The task is to find the biaxial strain in the (010) plane at which Ge2SeS (Pmn2_1) has a minimum direct gap of 1.485 eV, to within 0.020 eV. I use G0W0@PBE in VASP for the runs. For the structures, I used the result of a relaxation with rev-vdW-DF2 done before these runs. Calculations can be run at -1.2, 0, +1.2 and +2.4 %, but not at values in between or beyond these.

My first run is at +2.4 % and gives 1.558 eV. Because the first run, at the end of the range, gave a value that was too high, I could only move in one direction. I chose 0 % and obtained 1.424 eV. Drawing a straight line through the last two points, I expect the target at about +1.1 %. The run at +1.2 %, the nearest setting, gives 1.523 eV. This search found no setting within the tolerance. The target, 1.485 eV, lies between the results of the neighbours 0 % and +1.2 %. I keep +1.2 % as the closest, with 1.523 eV, and a linear estimate between the two gives about +0.7 %.